Which of 11 crystals that contain magnesium has a volume per atom of 15.2 Å³, within 0.6 Å³? The candidates are calculated one by one with PET-OMat-S in UPET.

The mean atomic mass of each candidate is already known and is listed below.

```
candidate  structure  mean atomic mass (u)
NaMgGe        P4/nmm                  40.0
Mg2AlTl        F-43m                  70.0
MgZnSeS         Pmm2                  50.2
MgZn2O3         C2/m                  33.8
Mg3ReH7     P6_3/mmc                  24.2
Mg3Zn3N4        P2/m                  32.5
Mg7CdO8         P2/m                  25.7
Mg3ZnO4         C2/m                  25.3
MgCuO2          P3m1                  30.0
MgCuP          P-62m                  39.6
Mg3Te2Se        C222                  67.8
```

In earlier results for crystals that contain magnesium, the mean atomic mass and the volume per atom mostly rise together: a higher mean atomic mass goes with a larger volume per atom. This is used to select candidates.

For Mg3ReH7, the first candidate, the calculated volume per atom is 9.8 Å³. Since the value is too low, a candidate with a higher mean atomic mass follows, namely MgCuP with 39.6 u. The calculation gives 14.9 Å³. Having reached the target after two runs, the search ends with this crystal.